Goal for Al4CuIrRu2 (Pmmm): find the biaxial strain in the (100) plane at which its mean nearest-neighbour distance reaches 2.589 Å, within 0.001 Å. We calculate this with PBE in GPAW 26.7.0. The available settings are limited to 0, +0.75, +1.5 and +2.25 %, and the answer must be sought among these.

Starting point 0 %, result 2.575 Å. +0.75 % is the next setting to try, since the current value is too low and stretching a crystal usually moves its atoms apart. It comes out at 2.582 Å. Drawing a straight line through the last two points puts the target near +1.50 %. So next is +1.5 %: 2.589 Å. Close enough to 2.589 Å, so we're done.

For the record, every run described so far is listed below in the order it was done.

```
strain (%)  mean nearest-neighbour distance (Å)
0                                         2.575
0.75                                      2.582
1.5                                       2.589
```